To find which of 9 crystals of three elements comes within 0.04 mₑ of an effective electron mass of 0.87 mₑ, I ran RPBE in VASP for one candidate at a time. The crystal structures had been relaxed with r2SCAN before these calculations.

For each candidate, the band gap is known from previous calculations:

```
candidate	band gap (eV)
Zn2CdS3 (P3m1)	1.624
K4ZnP2 (C222_1)	1.356
YNbO4 (Cmmm)	2.356
LuNbO4 (Cmmm)	2.363
Ge3Sn3N8 (C2)	0.642
InBN2 (R3m)	0.912
LaNbO4 (Cmmm)	2.085
ScBN2 (R3m)	2.643
La2Zr2O7 (Fd-3m)	4.096
```

Earlier results for crystals of three elements show that those with a larger band gap mostly have a larger effective electron mass. I used this to choose the candidates. The search begins with K4ZnP2, whose effective electron mass is 0.27 mₑ. The result is below the target, so I took ScBN2, with a larger band gap of 2.643 eV. It gives 1.38 mₑ. A straight line through the last two results puts the target at a band gap of about 2.052 eV. Of those left, LaNbO4 comes nearest (2.085 eV), and it gives 0.82 mₑ. A linear estimate through the last two results puts the band gap at about 2.135 eV. The nearest remaining crystal, YNbO4 at 2.356 eV, gives 0.87 mₑ. This crystal is the one being sought, so the search ends after four runs.